The aim is to find, among 11 crystals of space group Cm, one with a maximum zone-centre phonon frequency without LO shift of 284 cm⁻¹ to within 20 cm⁻¹. Each candidate was calculated in turn with PET-MAD-S 1.6 in UPET 0.3.1. From earlier calculations, the candidates have the following bulk moduli:

<table>
<tr><th>candidate</th><th>bulk modulus (GPa)</th></tr>
<tr><td>Zr2HfTiSi8</td><td>126</td></tr>
<tr><td>CaMg2CdS4</td><td>53</td></tr>
<tr><td>VGaSb4S10</td><td>25</td></tr>
<tr><td>Ge4Te3Se</td><td>31</td></tr>
<tr><td>Sc3GaP4</td><td>72</td></tr>
<tr><td>Al4Ga2AsN5</td><td>167</td></tr>
<tr><td>AlGaIn4Sb6</td><td>45</td></tr>
<tr><td>GeSnTeS</td><td>24</td></tr>
<tr><td>In5SbAs3P</td><td>55</td></tr>
<tr><td>In7As3P4</td><td>61</td></tr>
<tr><td>TaSi3Ge3C</td><td>94</td></tr>
</table>

Among earlier results for crystals of space group Cm, those with a higher bulk modulus mostly have a higher maximum zone-centre phonon frequency without LO shift, which guides the choice here. The search starts with Ge4Te3Se, giving 186 cm⁻¹. That is too low, so next is a crystal with a higher bulk modulus: In5SbAs3P, at 55 GPa. It gives 303 cm⁻¹. That identifies the crystal sought, and no further candidates are needed.